This part concerns Hg2SeS (P3m1). Using PET-OMat-S calculations in UPET, I search for the biaxial strain in the (0001) plane at which its mean nearest-neighbour distance is 2.6290 Å, give or take 0.0020 Å. Runs are possible only at -2.4, -1.2, 0, +1.2 and +2.4 %, so the answer has to come from these settings.

At 0 % I get 2.6335 Å.

The value so far was too high. Since stretching a crystal usually moves its atoms apart, I moved to -1.2 %, on the side this points to, and obtained 2.6220 Å.

Neither -1.2 % nor 0 % gives a result within the tolerance, although they are neighbouring settings and the target of 2.6290 Å lies between their results. The nearest I can get is 0 %, with 2.6335 Å. By a straight line between the two results, the target would be reached at about -0.5 %.